Screening of crystals of four elements by Debye temperature

Among 13 crystals of four elements, the one with a Debye temperature of 205 K, within 20 K, was sought. The Debye temperature was calculated for one candidate at a time with PET-MAD-S 1.6 in UPET 0.3.1.

For each candidate, the mean nearest-neighbour distance is known from previous calculations and is shown in the table below.

```
candidate    structure  mean nearest-neighbour distance (Å)
Ti2VMoN4            Cm                               2.0614
LuCdCuAs2         P3m1                               2.5995
Ba2Sn2N3F3          Cm                               2.2363
Al2In4As5P        P3m1                               2.5229
ZrTaCN          P4/mmm                               2.2599
AlInB2P4           R3m                               2.1185
Zn4Te2SeS         P3m1                               2.4734
Sc6Al3InN10         Pm                               2.1530
Cd2Sn2Bi3Sb         C2                               2.8606
Cd2HgSeS2        I-4m2                               2.5737
K2SnPbH6        P4/mmm                               2.3556
Hf2VCN2           P3m1                               2.1768
AlInSbP             Pm                               2.5231
```

The selection was guided by earlier results for crystals of four elements, in which a larger mean nearest-neighbour distance is mostly accompanied by a lower Debye temperature.

First, Zn4Te2SeS was calculated, yielding a Debye temperature of 261 K. The target having been exceeded, AlInSbP was chosen for its larger mean nearest-neighbour distance of 2.5231 Å. Its calculation gave 276 K. Against the rule of thumb, AlInSbP led away from the target. The mean nearest-neighbour distance is thus not the sole factor, and further candidates were considered. As the value exceeded the target, LuCdCuAs2, whose mean nearest-neighbour distance is larger at 2.5995 Å, was calculated next and gave 216 K. This crystal was therefore identified as the one sought, after three runs.